The aim here is to find the biaxial strain in the (0001) plane at which the density of GaInTe2 (P-6m2) reaches 5.541 g/cm³, to within 0.009 g/cm³. This was done with calculations using PBE+D3(BJ) in VASP. It should be said that runs could only be carried out at -0.8, 0, +0.8 and +1.6 %, and no intermediate settings were considered.

I started at 0 %, which gives 5.600 g/cm³. It is known that stretching a crystal usually lowers its density. As the result up to this point was too high, this pointed towards +0.8 %, which gave 5.539 g/cm³. This is within the tolerance, so the search ended here. An interpolation between the runs suggests that exactly 5.541 g/cm³ corresponds to about +0.774 %.